## Determination of the biaxial strain in the (0001) plane required for a target in-plane stress in W2MoN3 (P-6m2)

The biaxial strain in the (0001) plane at which the in-plane stress of W2MoN3 (P-6m2) reaches 6.60 GPa, within 1.00 GPa, was determined from PBE calculations performed with SIESTA. Runs can be performed only at the settings -2, -1, +1 and +2 %, and no intermediate values are accessible.

The first calculation, performed at +2 %, yielded 11.76 GPa. The value obtained so far was too high. Since more stretching needs more tensile stress, the search moved to +1 %, which gave 6.14 GPa. With this value, the target is reproduced within the tolerance, and the search was terminated. Exactly 6.60 GPa would be reached at approximately +1.08 %, as estimated by interpolation between the runs.